Using GPAW with PBEsol, we searched for the strain along [100] under uniaxial stress that brought the maximum atomic spin moment of MnCoPt2 (Pmmm) to 3.18 μB, within a tolerance of 0.01 μB. Only the settings -3.6, -2.4, -1.2 and 0 % were available for the calculations.

The first run, at 0 %, gave 3.24 μB.

With the first result too high at an end of the available range, all remaining candidates lay on a single side. -1.2 % was tried next and gave 3.21 μB.

A linear estimate based on the last two runs gave about -2.4 %, and the next calculation was made at the nearest setting, -2.4 %. It gave 3.18 μB.

The run at -2.4 % gave 3.18 μB, which met the target of 3.18 μB, after three runs in total.